### In-plane stress of ZnCdSeS (R3m) as a function of biaxial strain in the (0001) plane

The aim is to find the biaxial strain in the (0001) plane for which ZnCdSeS (R3m) has an in-plane stress of −0.5 GPa, to within 0.1 GPa. Calculations with PET-OMat-S, carried out in UPET, serve this purpose. Only the settings -1, -0.5, +0.5 and +1 % are accessible to calculation.

At +1 %, the first run produces a value of 0.9 GPa.

It is known that more stretching needs more tensile stress. As the value at this stage is too high, the search proceeds to −0.5 %, which gives −0.5 GPa.

The target is thereby reached within the tolerance, and the search closes after two runs.